How the share of Zr replaced by Hf sets the lattice parameter a of ZrN (rock salt)

Here we want to know what share of Zr replaced by Hf brings the lattice parameter a of ZrN (rock salt) to 4.596 Å, within a tolerance of 0.003 Å. Each step is a calculation with PET-OMat-S using UPET 0.3.1. You cannot pick any value you like here. Runs are possible at 0, 25, 50, 75 and 100 %, and at no other settings.

Starting at 100 %, the result is 4.534 Å. With the first run at the end of the range and its value too low, the settings on one side are all that is left. The run with 50 % gives 4.565 Å. A straight line through the last two runs reaches the target at about 0 %. The nearest available setting is 0 %, which gives 4.596 Å. Since this lies within the tolerance, no further runs are needed.